At what pressure does the band gap of Ba3B2As4 (P2_12_12_1) come to 1.07 eV, to within 0.04 eV? I looked for it with LDA, run in VASP 6.6.1. The geometries come from an earlier relaxation with PBEsol. That is not the method behind the values here. Any run would have to use one of 0, 2, 4 and 6 GPa.

At 0 GPa, the first result is 1.26 eV. My first run sat at the very end of the available settings. Its value came out too high. So the search can only move in one direction. I ran 4 GPa next. The result is 0.77 eV. A linear estimate through the last two runs points to about 1.6 GPa. 2 GPa is the nearest setting available, and it gives 1.04 eV. That is close enough to the target of 1.07 eV, and I stopped there.